**Screening films that contain thallium by electron affinity**

Which of 14 films that contain thallium has an electron affinity of 4.218 eV, within 0.100 eV? We calculate the electron affinity with HSE06@PBE in GPAW 26.7.0, one candidate at a time. The structures used here come from an earlier relaxation with r2SCAN, not with the method of the present calculations. The band gap of each candidate is known from earlier calculations and is listed below.

```
candidate        crystal structure    film  band gap (eV)
CsTlICl(110)                  P4mm  10.3 Å          3.538
TaTlS3(010)                   Pnma   3.5 Å          2.364
TlS(101)                    I4/mcm   5.1 Å          2.203
Tl3AsSe2S(010)                  Cm   9.6 Å          1.931
Cs2TlMoF6(110)               Fm-3m  13.5 Å          2.383
TlI(110)                 CsCl type  11.9 Å          2.440
TlAgTe(010)                   Pnma   4.8 Å          1.136
InTlS2(100)                 I4/mcm  11.6 Å          1.670
GaTlTe2(100)                I4/mcm   4.2 Å          1.293
TlBS3(010)                  P2_1/c   5.9 Å          3.091
InTlTe2(100)                I4/mcm  12.6 Å          1.301
Tl3AsSe3(11-20)                R3m   4.9 Å          2.402
YTlS2(11-20)                  R-3m   5.9 Å          1.875
AlInTl2Se4(100)              I-42m   4.0 Å          1.671
```

In earlier results for films that contain thallium, the band gap and the electron affinity mostly move in opposite directions, so a larger band gap points to a smaller electron affinity. This guides the choice. The first candidate is Tl3AsSe3(11-20), with an electron affinity of 2.499 eV. The value lies below the target. We therefore choose a crystal with a smaller band gap, namely GaTlTe2(100) (1.293 eV), which gives 4.263 eV. With a result this close to 4.218 eV, this crystal is the answer, found after two runs.